**Effect of share of Sn replaced by Ti on the volume per atom of SnS2 (CdI2 type), with a target value in view**

I search for the share of Sn replaced by Ti that brings the volume per atom of SnS2 (CdI2 type) to 21.8 Å³ ± 0.2 Å³, calculating with rev-vdW-DF2 in VASP 6.6.1. The settings I can compute are limited to 0, 33.3, 66.7 and 100 %.

At 0 %, the result is 23.0 Å³.

My first run used the setting at one end of the range, and its result came out too high. That leaves only settings on one side, so I ran 33.3 % next, which gives 21.9 Å³. This meets the target within the tolerance, which ends the search after two runs.